Among 10 crystals that contain boron, a crystal is sought whose density equals 4.8 g/cm³, within 0.3 g/cm³. Each candidate is calculated in turn with r2SCAN+SOC in the unnamed plane-wave code.

Each candidate's mean atomic mass, known beforehand, is given in the following table.

```json
[
  {"candidate": "Al3BP4 (P-43m)", "mean atomic mass (u)": 27.0},
  {"candidate": "ScAl2BN4 (P3m1)", "mean atomic mass (u)": 20.7},
  {"candidate": "OsB2 (P6_3/mmc)", "mean atomic mass (u)": 70.6},
  {"candidate": "ScGa2BN4 (P3m1)", "mean atomic mass (u)": 31.4},
  {"candidate": "ScBN2 (R3m)", "mean atomic mass (u)": 20.9},
  {"candidate": "ScIn2BN4 (P3m1)", "mean atomic mass (u)": 42.7},
  {"candidate": "LaRu3B2 (P6/mmm)", "mean atomic mass (u)": 77.3},
  {"candidate": "B2SbN (P3m1)", "mean atomic mass (u)": 39.3},
  {"candidate": "Ga4BSb2As3 (R3m)", "mean atomic mass (u)": 75.8},
  {"candidate": "B4C (R-3m)", "mean atomic mass (u)": 11.1}
]
```

Guided by earlier results for crystals that contain boron, in which a higher mean atomic mass mostly came with a higher density, the search picks its candidates accordingly.

As a starting point, ScAl2BN4 is calculated, giving a density of 3.3 g/cm³.

Since the result falls short of the target, the next candidate is ScGa2BN4, with a higher mean atomic mass of 31.4 u. Its result is 4.8 g/cm³.

In total two runs were needed to find the crystal that was looked for.